The task: among 10 crystals of two elements, find one with a bulk modulus of 177.3 GPa, within 6.0 GPa. Each candidate takes a vdW-DF2 calculation in SIESTA, run one after another. We start from the volume per atom values of the candidates, which come from earlier calculations:

```
candidate    structure  volume per atom (Å³)
NaCl         rock salt                23.121
CsCl         rock salt                41.745
CaTe       zinc blende                45.064
AlN          rock salt                 8.941
Li3Ag            Fm-3m                16.776
Li3Cd            Fm-3m                18.029
ScN          rock salt                12.134
KCl          rock salt                31.625
RbCl         rock salt                36.217
Li3Zn            Fm-3m                15.910
```

For crystals of two elements, earlier results suggest that the bulk modulus is mostly lower when the volume per atom is larger. We let this guide the search.

The calculation for CaTe, the first candidate, gives 29.0 GPa.

That is too low, so the next crystal should have a smaller volume per atom: Li3Cd, with 18.029 Å³. It gives 25.7 GPa.

Li3Cd does not follow the rule of thumb, since its result is further from the target. So volume per atom is only a rough guide, and the search continues. Since the value is too low, the next candidate has a smaller volume per atom: AlN with 8.941 Å³, giving 209.5 GPa.

From the last two results, a linear estimate gives a volume per atom of about 10.533 Å³. We take ScN, the nearest remaining crystal at 12.134 Å³, and get 176.5 GPa.

That matches 177.3 GPa closely enough, and we have found our crystal.